At which biaxial strain in the (10-10) plane does the minimum direct gap of Ca2TeSe (R-3m) come to 2.39 eV, within 0.01 eV? We determine this with PBE in GPAW 26.7.0. The available settings are -3, -2, -1 and 0 %, and no others.

A first calculation at 0 % gives 2.46 eV. A first result above the target at the outermost setting leaves only one direction open. The search therefore turns to -2 % and finds 2.31 eV. A straight line through the two latest results crosses the target near -0.9 %. We therefore calculate at -1 %, the nearest setting, and get 2.39 eV. The value falls within the tolerance, and the search concludes here.